## A worked example: setting the density of TaCuN2 (R-3m) through the biaxial strain in the (10-10) plane

Here the aim is to adjust the biaxial strain in the (10-10) plane until the density of TaCuN2 (R-3m) comes within 0.02 g/cm³ of 9.20 g/cm³. Each run is a calculation with r2SCAN in VASP. Only the settings -1.6, -0.8, 0, +0.8 and +1.6 % are available for the calculations.

Our starting point is 0 %, which gives 9.10 g/cm³.

The current value is too low. From physics we expect the following: stretching a crystal usually lowers its density. Following this, we continue with -0.8 % and obtain 9.21 g/cm³.

This lies within the tolerance, and we stop the search at this point.

Interpolating between the calculated points, we expect exactly 9.20 g/cm³ at about -0.727 %.